We look for the biaxial strain in the (100) plane that brings the density of TaNbN2 (Imm2) to 11.762 g/cm³ (tolerance 0.020 g/cm³), calculating with PBEsol in VASP. Settings available for runs: -3, -2, -1 and 0 %. Intermediate values are not covered.

We start at −2 % and obtain 12.097 g/cm³. The current result is too high, and stretching a crystal usually lowers its density. The search therefore moves to 0 % and obtains 11.768 g/cm³. This meets the target of 11.762 g/cm³ within tolerance, and the search ends after two runs in total.